**A target band gap among crystals of space group P3m1 that contain hydrogen**

Of 8 crystals of space group P3m1 that contain hydrogen, one is sought whose band gap is 1.09 eV, within 0.04 eV. Runs use GLLB-SC in GPAW, one candidate after another. Before these calculations, each structure was relaxed using PBEsol. Each candidate's mean atomic mass is known beforehand. The values are as follows.

\begin{tabular}{lr}
\hline
candidate & mean atomic mass (u) \\
\hline
BaAlSiH & 48.4 \\
CaGaSnH & 57.4 \\
CaAlSiH & 24.0 \\
BaGaGeH & 70.2 \\
SrGaGeH & 57.7 \\
SrAlGeH & 47.1 \\
BaTlSiH & 92.7 \\
SrAlSiH & 35.9 \\
\hline
\end{tabular}

Earlier results for crystals of space group P3m1 that contain hydrogen show that those with a higher mean atomic mass mostly have a smaller band gap. This guides the choice here, though the rule is drawn from crystals of space group P3m1 that contain hydrogen only.

1. First candidate: SrAlSiH. It gives 1.45 eV.
2. Too high. The next candidate should have a higher mean atomic mass, so BaAlSiH (48.4 u) is tried. It gives 1.62 eV.
3. BaAlSiH does not follow the guide: its result is further off. Mean atomic mass alone does not decide the matter, and the search continues. Since the value is too high, SrGaGeH is chosen for its higher mean atomic mass of 57.7 u. Its result is 1.11 eV.

That result meets the target of 1.09 eV, and the search stops after three runs.